Finding the pressure that gives Nb2Mo2CN3 (P3m1) a chosen lattice parameter a

Task: find the pressure at which Nb2Mo2CN3 (P3m1) has a lattice parameter a of 2.884 Å, give or take 0.001 Å. Each run uses PBEsol in Quantum ESPRESSO 7.5. Calculations can be run at 0, 1.5, 3, 4.5 and 6 GPa, and at no other setting.

The first run is at 0 GPa. It gives 2.898 Å. The current value is too high. It is known that pressure usually shortens the lattice parameters. This points towards 3 GPa, which gives 2.888 Å. A straight line through the last two runs reaches the target at about 4.2 GPa. The nearest setting available is 4.5 GPa. It gives 2.884 Å. The result falls within the tolerance. No further runs are needed.

All of these runs are collected in the following table. They appear in the order they were carried out.

| pressure (GPa) | a (Å) |
|---|---|
| 0 | 2.898 |
| 3 | 2.888 |
| 4.5 | 2.884 |